# Finding the share of Nb replaced by Sb that gives NbS2 (R3m) a chosen distance to the site's neighbours

At which share of Nb replaced by Sb does the distance to the site's neighbours of NbS2 (R3m) come to 2.7036 Å, within 0.0020 Å? The following runs with rev-vdW-DF2 in CP2K 2026.2 settle this. The workflow can run calculations only at 0, 8.33, 14.29 and 25 %.

The first run, at 14.29 %, gives 2.6979 Å.

Since the result is too low and a single point says nothing about the direction, we add a run at 25 %, which gives 2.7040 Å. Since this is close enough to 2.7036 Å, within the tolerance, no further runs are needed. The search took two runs in total.